# Selecting from crystals of four elements by mean nearest-neighbour distance

Which of 9 crystals of four elements has a mean nearest-neighbour distance of 2.5980 Å, within 0.0300 Å? The mean nearest-neighbour distance is calculated with PET-OMAD-S in UPET, one candidate at a time.

Each candidate comes with a known mean atomic mass:

```
candidate     structure  mean atomic mass (u)
Cd4Pb2Te3Se3       P3m1                   124
GaIn2SbAs2         P3m1                    95
Al2Ga4P3N3         P3m1                    39
TaNbCu6Se8        P-42m                    80
TiTaSiGe           Pmm2                    82
GeSnCS              R3m                    59
CsRbBrCl           P4mm                    83
Al2Ga2AsP3           Cm                    45
WTeSe3O3           Cmm2                    75
```

Earlier results for crystals of four elements show that those with a higher mean atomic mass mostly have a larger mean nearest-neighbour distance, and this guides the choice.

1. Al2Ga2AsP3 comes first. Its mean nearest-neighbour distance is 2.3721 Å.
2. That lies below the target. Choosing a higher mean atomic mass leads to GeSnCS, at 59 u, which gives 2.1888 Å.
3. Contrary to the rule of thumb, GeSnCS lands further from the target. Mean atomic mass alone does not decide the outcome, and the search continues. Since the value is too low, TiTaSiGe follows, with its higher mean atomic mass of 82 u. The result is 2.6084 Å.

Its result matches the target of 2.5980 Å within the tolerance, and the search stops after three runs.